Our aim was to locate the pressure at which GaInO3 (R-3) has a minimum direct gap of 2.32 eV, allowing a deviation of 0.05 eV, and we did this through a series of PBEsol calculations in FLEUR MaX-R8.1. The calculations could only be carried out at 0, 4, 8 and 16 GPa, so the answer has to be read from these settings.

The first run, at 4 GPa, gave 2.02 eV. That was lower than wanted, but one run could not show which way to go, so we probed at 8 GPa as well and found 2.16 eV. Drawing a straight line through the two most recent results puts the target near 12.6 GPa. We therefore chose 16 GPa, which is as close as the settings allow, and found 2.42 eV. The settings 8 GPa and 16 GPa are neighbours, and the target of 2.32 eV lies between their results, yet both miss it by more than the tolerance allows. The closest result came from 16 GPa, at 2.42 eV, and a linear interpolation suggests the target would be reached at about 12.9 GPa.

The runs discussed in this report are summarised below, arranged in the order in which they were performed.

```
pressure (GPa)  minimum direct gap (eV)
4                                  2.02
8                                  2.16
16                                 2.42
```